To pin down the thickness of a film with (111) faces at which Mg2Sn (antifluorite) had an ionisation energy of 3.38 eV, within 0.02 eV, a series of PBEsol runs was made in VASP. Only a fixed set of settings was available for the simulations: 3.9, 7.8, 11.7 and 15.6 Å.

A first calculation at 7.8 Å yielded 3.55 eV. The value was above the target, but one run gave no direction, so the next was made at 15.6 Å, giving 3.37 eV. This result fell within the tolerance, so no further runs were needed. In all, the search took two runs.